Finding the share of Ga replaced by In that gives GaN (zinc blende) a chosen volume per atom

At which share of Ga replaced by In does the volume per atom of GaN (zinc blende) come to 12.3 Å³? The tolerance is 0.2 Å³. To answer this, I ran PET-MAD-S 1.6 calculations in UPET. The calculations can only be done at 0, 25, 50, 75 and 100 %.

I started at 0 %. This gives 11.4 Å³. The first result, taken at the outermost setting, was under the target. The search can only move one way from there, so 25 % followed, giving 12.4 Å³. The result matches 12.3 Å³ within the tolerance. So the search stops after two runs.